At which pressure does the mean nearest-neighbour distance of LiNbS2 (P6_3/mmc) reach 2.44 Å, within 0.01 Å? Calculations with PBEsol in GPAW are used to find out. For this, the options are 0, 2, 4 and 8 GPa, with nothing outside that list.

The search opens with a run at 0 GPa. The result is 2.49 Å. The current value is too high. It is known that pressure usually brings the atoms closer together, so 4 GPa is the sensible next setting. It gives 2.47 Å. A linear estimate from the last two runs points to about 10.0 GPa. The closest setting we can use is 8 GPa, and it gives 2.44 Å. That is within tolerance of the target, so the search stops here after three runs.